# Searching crystals of three elements for a given longitudinal speed of sound

The task is to find, among 11 crystals of three elements, one with a longitudinal speed of sound of 4.990 km/s ± 0.080 km/s. The candidates are calculated one after another with PBEsol in the unnamed code. Earlier calculations have already determined the volume per atom of each candidate. These values are listed here.

```
candidate	structure	volume per atom (Å³)
AlFe2Sn	Heusler	12.97
In2TeS2	Cc	28.73
Y2Ni3S2	R-3m	16.35
V2Ir3Ru3	R-3m	13.45
Al3Co2Ag	P4/mmm	12.81
VWGe	I4mm	14.23
AlCuTe2	I-42d	26.83
MnGaCo2	Heusler	11.17
Ti3TaMn4	C2/m	13.01
Ge3SeS2	P-3m1	19.82
Si3Ge3N8	C2	10.43
```

For crystals of three elements, earlier results suggest that a larger volume per atom usually comes with a lower longitudinal speed of sound, so the choice follows that trend.

The first candidate is MnGaCo2. Its longitudinal speed of sound comes out as 6.207 km/s. A candidate with a larger volume per atom should bring the value down. The next one is Y2Ni3S2, whose volume per atom is 16.35 Å³, and it gives 4.963 km/s. The search ends with Y2Ni3S2, which gives 4.963 km/s, close enough to 4.990 km/s. This took two runs.